# Finding the biaxial strain in the (0001) plane at which Al4GaP5 (R3m) reaches a target volume per atom

To answer at which biaxial strain in the (0001) plane the volume per atom of Al4GaP5 (R3m) reaches 21.637 Å³ within 0.070 Å³, runs with PET-OMat-S in UPET are carried out. Within this work, runs are possible at 0, +1, +2 and +3 % and at no other settings.

First, 0 % is tried, giving 20.881 Å³. It is known that stretching a crystal usually gives it more volume. With the present value too low, the next run therefore uses +1 %, which yields 21.198 Å³. From a straight line through the last two points, about +2.4 % should reach the target. Running at the nearest setting, +2 %, gives 21.519 Å³. The direction was right but the step too small, so the run continues further at +3 %, which yields 21.847 Å³. Neither of the adjacent settings +2 % and +3 % meets the tolerance, although the target of 21.637 Å³ lies between their results. The closest result belongs to +2 %, with 21.519 Å³. A linear estimate between the two puts the crossing at roughly +2.4 %.